## Search over biaxial strain in the (001) plane for a target mean nearest-neighbour distance of Si7SnC8 (Pm)

Calculations with PBE in VASP were used to find the biaxial strain in the (001) plane giving Si7SnC8 (Pm) a mean nearest-neighbour distance of 1.9104 Å, within 0.0010 Å. The set of settings was fixed in advance at -1.5, -0.75, 0, +0.75 and +1.5 %, so runs could be made at these values only.

The first run, at 0 %, gave 1.9036 Å. With the value so far too low, the search moved to the side indicated by the physics, because stretching a crystal usually moves its atoms apart. The run at +0.75 % gave 1.9085 Å. The last step had gone the right way but not far enough, so the next run was made further on, at +1.5 %. It gave 1.9133 Å. Results for +0.75 % and +1.5 %, neighbouring settings, fell on either side of 1.9104 Å, both outside the tolerance, so no setting was found. The result for +0.75 %, 1.9085 Å, was the closest. On a straight line between the two results the target would be reached at about +1.05 %.